Using LDA in VASP 6.6.1, we looked for the strain along [001] under uniaxial stress at which the volume per atom of GeO2 (P4_2/mnm) equals 9.380 Å³ to within 0.005 Å³. Only the settings -1, 0, +1 and +2 % are available for runs, so the search is limited to these.

The first run, at 0 %, gives 9.391 Å³. Our current value is too high. Physics points the way here: stretching a crystal usually gives it more volume. Following that, we moved to −1 % and obtained 9.364 Å³. No available setting gives a result within the tolerance. The target, 9.380 Å³, falls between what −1 % and 0 % produce, and these two are neighbours in the range. Of them, 0 % comes closest at 9.391 Å³. Interpolating linearly between the two results puts the target at roughly −0.4 %.